The question here is what pressure brings the mean nearest-neighbour distance of GaAs (zinc blende) to 2.4119 Å, to within 0.0040 Å. Calculations with PBE in CP2K answer it. For this check, the available settings are 0, 2, 4 and 8 GPa, so the answer has to come from one of those.

The first calculation, at 0 GPa, gives 2.4953 Å.

The value so far is too high. Since pressure usually brings the atoms closer together, the next run goes to 4 GPa, which gives 2.4476 Å.

The last two runs, joined by a straight line, hit the target at roughly 7.0 GPa. 8 GPa is the nearest setting I can use, and it gives 2.4104 Å.

Good enough. The search ends here, after three runs in total.